Using r2SCAN in GPAW 26.7.0, the minimum direct gap of 10 films that contain iodine is calculated one at a time until one comes to 1.3 eV, within 0.1 eV.

Earlier calculations give the mean nearest-neighbour distance for every candidate, as follows:

<table>
<tr><th>candidate</th><th>crystal structure</th><th>film</th><th>mean nearest-neighbour distance (Å)</th></tr>
<tr><td>NaI(001)</td><td>rock salt</td><td>12.8 Å</td><td>3.1899</td></tr>
<tr><td>Cu2HgI4(101)</td><td>I-42m</td><td>10.8 Å</td><td>2.5936</td></tr>
<tr><td>InI(010)</td><td>Cmcm</td><td>6.2 Å</td><td>3.1925</td></tr>
<tr><td>CsI3(001)</td><td>Pnma</td><td>10.1 Å</td><td>3.1594</td></tr>
<tr><td>CsI(001)</td><td>rock salt</td><td>15.6 Å</td><td>3.8613</td></tr>
<tr><td>CsAg2I3(001)</td><td>–</td><td>12 Å, Ag at the surface</td><td>3.2056</td></tr>
<tr><td>LiI(110)</td><td>rock salt</td><td>6.4 Å</td><td>2.9216</td></tr>
<tr><td>Cs2IBr(110)</td><td>P4/mmm</td><td>15.5 Å</td><td>3.7769</td></tr>
<tr><td>CsRb2I3(001)</td><td>–</td><td>12 Å, Rb at the surface</td><td>3.7609</td></tr>
<tr><td>CsK2I3(001)</td><td>–</td><td>12 Å, K at the surface</td><td>3.6706</td></tr>
</table>

Among films that contain iodine, a larger mean nearest-neighbour distance has mostly gone with a larger minimum direct gap in earlier results. That helped decide which candidate to try. The first candidate was Cs2IBr(110), with a minimum direct gap of 4.4 eV. That is too high, so the next candidate has a smaller mean nearest-neighbour distance: LiI(110), with 2.9216 Å. It gave 3.9 eV. Since the result is above the target, I moved to a smaller mean nearest-neighbour distance and took Cu2HgI4(101) (2.5936 Å), which gave 1.3 eV. Since that is close enough to 1.3 eV, this crystal is the one the search was meant to find, and the search ends after three runs.